Goal: which of 16 crystals that contain aluminium has a band gap of 1.37 eV, within 0.20 eV? Band gap calculated one candidate at a time, with r2SCAN in VASP.

Known from earlier runs: the mean nearest-neighbour distance of each candidate. See the table.

```
candidate	structure	mean nearest-neighbour distance (Å)
AlNiCu2Ag	Pm	2.55
Ti2Al6CuPt3	Cmmm	2.70
Al3InP4	Amm2	2.39
Al4InP4N	R3m	2.25
Ti3Nb3Al2C4	P3m1	2.26
Al2CoO4	spinel	1.92
Ga3AlN4	P3m1	1.92
Nb6AlPb	Pm-3	2.63
Al5GaN6	P4/mmm	2.01
AlIn4P5	I-4m2	2.50
Zn2Al3GaO8	R-3m	1.93
RbKAl2Ge2O8	P3	1.93
Al4AsP3	Pmm2	2.38
Al4Ga2AsP5	Cm	2.37
Al2Ga2InN5	Cm	1.92
NbAlRu	Amm2	2.61
```

Among crystals that contain aluminium, earlier results link a larger mean nearest-neighbour distance to a smaller band gap in most cases. The choice follows this. First candidate: NbAlRu. Band gap: 0.00 eV. This is below the target, so a crystal with a smaller mean nearest-neighbour distance is next: Al4Ga2AsP5, with 2.37 Å. It gives 1.78 eV. Linear estimate: mean nearest-neighbour distance near 2.43 Å. Nearest remaining candidate is Al3InP4, at 2.39 Å. Got 1.70 eV. Over target, so larger mean nearest-neighbour distance next. Candidate AlIn4P5, mean nearest-neighbour distance 2.50 Å. Result: 1.45 eV. The crystal we looked for is found. The search ends.